Finding the strain along [110] under uniaxial stress that gives CdSe (zinc blende) a chosen uniaxial stress

For CdSe (zinc blende), we search for the strain along [110] under uniaxial stress that gives a uniaxial stress of -0.383 GPa, within 0.050 GPa, using LDA as implemented in GPAW 26.7.0. We compute this quantity only at -1, -0.5, +0.5 and +1 %.

Starting at -1 %, we obtain a value of -0.483 GPa. Because more stretching needs more tensile stress and the present value is too low, we choose +0.5 % as the next setting. It gives 0.242 GPa. We place the next run at -0.5 %, between -1 % and +0.5 %, whose results bracket the target, and obtain -0.240 GPa. The neighbouring settings -1 % and -0.5 % bracket the target of -0.383 GPa, yet both results lie outside the tolerance. Setting -1 % comes closest at -0.483 GPa. Linear interpolation between the two places the target near -0.79 %.